A screen of crystals that contain selenium by mean nearest-neighbour distance

The aim is to find, among 14 crystals that contain selenium, a crystal whose mean nearest-neighbour distance is 2.83 Å to within 0.03 Å. Candidates were calculated one after another using PET-OMAD-S in UPET 0.3.1.

Each candidate is listed below together with its known mean atomic mass.

```
candidate        structure  mean atomic mass (u)
Li2In4Bi2SeS3           C2                  88.9
HfZnCu2Se4             I-4                  85.9
LiGaSe2              I-42d                  58.7
Na2Cd3SeS3             R3m                  62.0
Mg4Te2SeS             Pmm2                  57.9
GaIn3Te3Se            Immm                 109.5
Sn4PbSe5            I4/mmm                 107.7
Sn4Te2SeS5              Cm                  80.8
Mg2Cd4Te3Se3          P3m1                  93.2
SiH2Se              P4/mmm                  27.3
ScTlSe2               R-3m                 101.8
MgZnSeS                 Cc                  50.2
BeSe           zinc blende                  44.0
Sc2SeN              P4/mmm                  45.7
```

The selection is guided by earlier results for crystals that contain selenium: in these, a higher mean atomic mass mostly goes with a larger mean nearest-neighbour distance.

The search begins with Mg2Cd4Te3Se3, which gives 2.67 Å. As the result falls short of the target, the search moves to a higher mean atomic mass. The next candidate, GaIn3Te3Se (109.5 u), yields 2.91 Å. Linear estimate from the last two results: a mean atomic mass of about 104.1 u. The closest remaining candidate is ScTlSe2, at 101.8 u. It gives 2.83 Å. The result falls within the tolerance, so this crystal is the one that was looked for, and the search ends after three runs.